Using VASP with rVV10, we calculate the density of states near the Fermi level of 12 crystals that contain phosphorus, one at a time, until one reaches 0.63 states/eV per atom within 0.02 states/eV per atom. For each candidate, the mean nearest-neighbour distance is already known from earlier calculations:

| candidate | structure | mean nearest-neighbour distance (Å) |
|---|---|---|
| Ga2PN | P3m1 | 2.10 |
| Ga2PN | P-6m2 | 2.13 |
| AlBP2 | P3m1 | 2.13 |
| VMoP2 | Imm2 | 2.44 |
| HfVP2 | Imm2 | 2.49 |
| RuPBr | P-6m2 | 2.57 |
| VCrP2 | Imm2 | 2.37 |
| TaReMoP3 | Amm2 | 2.49 |
| InAgPCl | P-6m2 | 2.70 |
| WP | WC type | 2.49 |
| TaWMoP3 | Amm2 | 2.50 |
| Au2Bi2PNCl2 | R3m | 2.51 |

For crystals that contain phosphorus, earlier results suggest that the density of states near the Fermi level is mostly higher where the mean nearest-neighbour distance is larger, and the search follows this trend. Starting with HfVP2, we obtain a density of states near the Fermi level of 0.75 states/eV per atom. To bring the value down, the search moves to a smaller mean nearest-neighbour distance and takes VCrP2 (2.37 Å), which gives 0.64 states/eV per atom. This crystal is the one we were looking for, and the search ends here after two runs.